Among 13 crystals that contain cobalt, which one reaches a Sommerfeld coefficient of 3.984 mJ/(K²·mol of atoms), within 0.700 mJ/(K²·mol of atoms)? Calculations with PBEsol+DMFT in w2dynamics go through them one at a time. Structure relaxation was done separately, with r2SCAN, ahead of the calculations reported here. DMFT describes the paramagnet at 600 K.

From previous calculations, the maximum instantaneous d-shell moment of every candidate is known. The table lists them.

| candidate | structure | max. instantaneous moment of a d shell (μB) |
|---|---|---|
| LiCoIrSi | F-43m | 1.35 |
| Ca2Co2O5 | P4/mmm | 2.32 |
| Ba3Co | Cmmm | 1.25 |
| Co4CuPt3O8 | R-3m | 1.05 |
| CoNi3 | I4/mmm | 1.78 |
| CoNi2Pt12 | I4/m | 1.93 |
| NbAlCo2 | Heusler | 1.71 |
| Co7Pt | Fm-3m | 1.72 |
| SrCaCo8Sn4 | I422 | 1.53 |
| ZrTaCo4Si4 | Cmmm | 1.34 |
| YFeCo | Imma | 2.32 |
| Ga4Co6GeSn3 | C2 | 1.38 |
| FeCo8Ni3 | P-31m | 2.36 |

Earlier results for crystals that contain cobalt show that those with a larger maximum instantaneous d-shell moment mostly have a larger Sommerfeld coefficient, which helps guide the choice.

1. For the first candidate, CoNi3, the calculated Sommerfeld coefficient is 27.600 mJ/(K²·mol of atoms).
2. Above target. Next is Co4CuPt3O8, chosen for its smaller maximum instantaneous d-shell moment (1.05 μB), and it gives 0.249 mJ/(K²·mol of atoms).
3. A straight line through the last two results puts the target at a maximum instantaneous d-shell moment of about 1.15 μB. Of the crystals left, Ba3Co comes nearest, at 1.25 μB, and gives 4.450 mJ/(K²·mol of atoms).

This crystal fits the target, and the search ends here.